Using VASP with PBEsol, we change the share of S replaced by Te for BaS (rock salt) until its Debye temperature lies within 4.0 K of 175.5 K. No setting other than 0, 25, 50, 75 and 100 % can be run.

Starting point: 25 %, giving 227.6 K.

Too high. With a single point the direction is unknown, so we try 50 %, which gives 206.6 K.

The value moved toward the target without reaching it. Going further, to 100 %, gives 175.5 K.

The result is close enough to 175.5 K, and the search ends here.